We want the volume per atom of CuPd2Sn (Pmmm) to come to 13.95 Å³, within 0.10 Å³, by changing the share of Pd replaced by Ni. Calculations with r2SCAN in the unnamed code show when it does. Keep in mind that runs can be done at 0, 25, 62.5, 87.5 and 100 % and nowhere in between.

The search begins at 0 %, which gives 15.40 Å³.

The first result, taken at an end of the range, was too high. That leaves settings on one side only, so we go on with 62.5 %, which yields 13.92 Å³.

This meets the target within the tolerance, and the search ends.

For exactly 13.95 Å³, interpolation between the runs gives about 61.2 %.